This entry records a search over strain along [1-100] under uniaxial stress for MnTe (NiAs type). The target is a transverse strain of 0.167 %, within 0.040 %, and each run is a MACE-MPA-0 calculation in MACE 0.3.16. The available runs cover -1, -0.5, +0.5 and +1 % and nothing in between.

The first run, at +0.5 %, gives -0.199 %. At this point the value was too low, and it is known that a crystal that is stretched in one direction usually shrinks across it. Following that, I tried -1 %, which gave 0.382 %. By a linear estimate from the last two runs, the target lies near -0.44 %. I run the closest available setting, -0.5 %, and get 0.189 %. That is within the tolerance, so I ended the search here after three runs.